Finding the strain along [100] under uniaxial stress that gives Al2CoCu (P4/mmm) a chosen mean nearest-neighbour distance

We want to find the strain along [100] under uniaxial stress at which Al2CoCu (P4/mmm) has a mean nearest-neighbour distance of 2.5043 Å, with a tolerance of 0.0004 Å. To do this, we run PBE calculations in VASP at several settings. The available settings are -1.5, -0.75, 0, +0.75 and +1.5 %. Any answer therefore has to be one of these values.

At -0.75 %, the starting point, the calculation yields 2.5032 Å. The result so far is too low. Since stretching a crystal usually moves its atoms apart, the next setting should lie on the side that corrects this, so we ran 0 %, which gave 2.5053 Å. We were not able to reach the target within the tolerance. It lies between the results for -0.75 % and 0 %, two neighbouring settings, and no setting exists between them. The best we can report is 0 %, with 2.5053 Å. A linear estimate places the target of 2.5043 Å at about -0.36 %.